We wanted to find the biaxial strain in the (001) plane at which Al7Co (P2/m) had a volume per atom of 14.59 Å³, give or take 0.03 Å³. For that we ran PET-OMAD-S in UPET 0.3.1. Only the settings -1.5, 0, +1.5 and +3 % are admissible for the calculations.

We started at 0 % and got 14.79 Å³. At this point the value was too high. We knew that stretching a crystal usually gives it more volume, so we moved to −1.5 %, which gave 14.57 Å³. This was close enough to 14.59 Å³, so no further runs were needed.